Calculations with PET-MAD-S 1.6, performed in UPET, are used to determine the thickness of a film with (100) faces at which ZrTa4C5 (C2/m) attains a mean nearest-neighbour distance of 2.11 Å, to within 0.01 Å. The set of settings at which calculations were possible is limited to 4.6, 9.1, 13.7 and 18.3 Å.

The first calculation, at 18.3 Å, gives 2.16 Å. A value that is too high at an extreme setting leaves only one direction open. Accordingly, 9.1 Å was examined next, and it gave 2.12 Å. This value meets the target of 2.11 Å within the tolerance, so no further runs are required.